Biaxial strain in the (11-20) plane required for a target maximum zone-centre phonon frequency without LO shift in Si3N4 (P6_3/m)

Target: a maximum zone-centre phonon frequency without LO shift of 1039.4 cm⁻¹ for Si3N4 (P6_3/m), within 2.0 cm⁻¹. Parameter: biaxial strain in the (11-20) plane. Method: PBEsol in the unnamed code. Only the settings -0.8, 0, +0.8 and +1.6 % can be run.

Run 1 at +0.8 % gives 1027.4 cm⁻¹. As the value is too low and one run gives no direction, a second calculation is performed at +1.6 %, with the result 1014.8 cm⁻¹. A straight line through the last two runs reaches the target at about +0.04 %. The nearest available setting is 0 %, which gives 1040.2 cm⁻¹. This meets the target of 1039.4 cm⁻¹ within the tolerance, and the search stops here.

The following table lists all runs in chronological order.

```
strain (%)  max. phonon at Γ, no LO shift (cm⁻¹)
0.8                                       1027.4
1.6                                       1014.8
0                                         1040.2
```